The task is to identify which of 15 crystals of four elements has a shear modulus of 55.3 GPa, within 4.0 GPa. The shear modulus is calculated for one candidate at a time with PET-MAD-S 1.6 in UPET. The candidates and their volume per atom, as obtained in earlier calculations, are listed in the table below.

```
candidate           volume per atom (Å³)
Ge2Pb2TeSe3 (Cm)                  29.625
NaCuAg2I4 (P-42m)                 34.812
GaIn2Sb2As (P3m1)                 30.757
GaIn6As5N2 (R3m)                  23.598
TiTlCuN2 (P-4m2)                  16.451
Cs2CdPbCl6 (Fm-3m)                32.564
CdMoSiO6 (P312)                   11.172
TaWMo2P4 (Pmm2)                   14.764
GaIn2SbAs2 (I-4m2)                28.479
Na2TaVO6 (R3)                     11.145
K2ZnCdBi2 (P-6m2)                 34.696
NbMoSiC (R3m)                     13.489
TiNbAlC (R3m)                     14.229
Zr3HfCN3 (R3m)                    12.291
Cu4SiGeTe6 (Cm)                   26.499
```

Among crystals of four elements, a larger volume per atom has in earlier results mostly gone with a lower shear modulus. The choice of candidates is guided accordingly.

A first calculation, for TiTlCuN2, gives 32.0 GPa. With the result too low, a candidate with a smaller volume per atom is selected, namely CdMoSiO6 at 11.172 Å³. It yields 55.8 GPa. This satisfies the target: CdMoSiO6 gives 55.8 GPa. The search ends here.